Searching crystals of space group P4/mmm for a wanted value of mean nearest-neighbour distance

Using PET-OMat-S in UPET, we calculated the mean nearest-neighbour distance of one candidate at a time, looking among 13 crystals of space group P4/mmm for a value of 2.7885 Å within 0.0300 Å. The mean atomic mass of each candidate was already known and was listed in the table below.

| candidate | mean atomic mass (u) |
|---|---|
| Mn6GaGe | 59.00 |
| VCr5Co4 | 54.67 |
| RhW | 143.38 |
| Ba2TaMnO6 | 60.65 |
| Lu2PN | 98.73 |
| Li2MgBi | 61.79 |
| Hf2ZnIN3 | 84.47 |
| Nb5Cr4W | 85.64 |
| NaTaSO2 | 53.60 |
| NbRh | 97.91 |
| PdPt | 150.75 |
| FeNiN | 42.85 |
| MgCuAsBr | 60.67 |

Among crystals of space group P4/mmm, earlier results showed that the mean nearest-neighbour distance was mostly larger where the mean atomic mass was higher. The search followed this trend.

For the first candidate, Hf2ZnIN3, the calculation gave 2.2922 Å.

The last value fell short of the target, so RhW, with its higher mean atomic mass of 143.38 u, was calculated next, giving 2.7557 Å.

Treating the last two results as lying on a straight line suggested a mean atomic mass of about 147.55 u, so PdPt, with 150.75 u, was calculated next, yielding 2.7907 Å.

This crystal fell within the tolerance, so the search was complete after three runs.